Screening of crystals that contain aluminium for a given effective hole mass

Target: effective hole mass of 0.20 mₑ (tolerance 0.04 mₑ). Candidates: 11 crystals that contain aluminium. Method: r2SCAN, GPAW, one candidate per run. All structures had been relaxed beforehand using PBEsol.

Table: band gap per candidate, from earlier calculations.

```
candidate          structure  band gap (eV)
AlIn3As2P2                Cm           1.11
LuAlO3              P6_3/mmc           4.22
AlGa2N3                 P3m1           2.97
Al2AsP                 F-43m           1.77
AlSb             zinc blende           1.52
AlGa2Sb3                P3m1           0.72
Al2B2AsP3               Amm2           0.73
ScAl2InO6              P-3m1           3.63
Al2GaInSb4                Pm           0.58
AlGaIn2S6              P-6m2           0.83
YAlO3       cubic perovskite           3.41
```

For crystals that contain aluminium, earlier results indicate that the effective hole mass is mostly larger where the band gap is larger. Candidates are selected accordingly.

The first candidate is AlGa2N3. Its effective hole mass is 0.48 mₑ. Above target. A candidate with a smaller band gap is taken: Al2AsP, band gap = 1.77 eV, giving 0.31 mₑ. A straight line through the last two results puts the target at a band gap of about 0.99 eV. Of the candidates left, AlIn3As2P2 comes nearest, at 1.11 eV, and it gives 0.17 mₑ. The crystal sought has been found, after three runs.